Searching over the strain along [100] under uniaxial stress for a chosen minimum direct gap of AlIn2Cu3O6 (C2/m)

To find the strain along [100] under uniaxial stress at which the minimum direct gap of AlIn2Cu3O6 (C2/m) comes to 1.036 eV (within 0.005 eV), I ran optB88-vdW calculations in SIESTA. Runs were only possible at -1, 0, +1 and +2 %, so the answer is limited to those points.

I began at 0 % and got 1.105 eV. Since the value is too high and a single point gives no direction, I tried +1 % next, which gives 1.071 eV. From a linear estimate through the last two runs, the target should be near +2.0 %. The closest available setting, +2 %, gives 1.033 eV. That matches 1.036 eV within tolerance, so the search is done.